### Tuning the maximum zone-centre phonon frequency without LO shift of SiC (P-6m2) by strain along [11-20] under uniaxial stress

Calculations with rev-vdW-DF2 in VASP 6.6.1 are used to determine the strain along [11-20] under uniaxial stress at which SiC (P-6m2) has a maximum zone-centre phonon frequency without LO shift of 1024.35 cm⁻¹, within 2.00 cm⁻¹. Because the runs were restricted to -3, -2, -1 and 0 %, intermediate settings are not considered here.

For the first run, at 0 %, the value obtained is 998.56 cm⁻¹.

Because the opening run at the extreme end of the range already produced a value below the target, the search could move in one direction only. At -1 % the result was 1011.61 cm⁻¹.

A straight line through the last two runs reaches the target at about -2.0 %. The nearest available setting is -2 %, which gives 1024.21 cm⁻¹.

This lies within the tolerance, and the search ends.